At what strain along a shortest lattice vector under uniaxial stress does Sb2Te3 (single layer) arrive at a band gap of 0.647 eV, give or take 0.009 eV? The search below answers this with PBE calculations in VASP 6.6.1. Because runs can only be performed at -1.6, -0.8, 0, +0.8 and +1.6 %, the question comes down to choosing among these settings.

The first run, at +1.6 %, gives 0.580 eV.
Since the opening run was already at an extreme setting and fell short, the search could only move in one direction from there. It turned next to 0 %, which yields 0.669 eV.
Since the results at 0 % and +1.6 % bracket the target, the search moves to +0.8 %, in between them, and obtains 0.626 eV.
Settings 0 % and +0.8 % sit next to each other in the available range, and the target of 0.647 eV falls between their results. Neither is close enough to count, however. The best that can be offered is +0.8 %, which gives 0.626 eV, together with a linear estimate of about +0.41 % for where the target would be reached.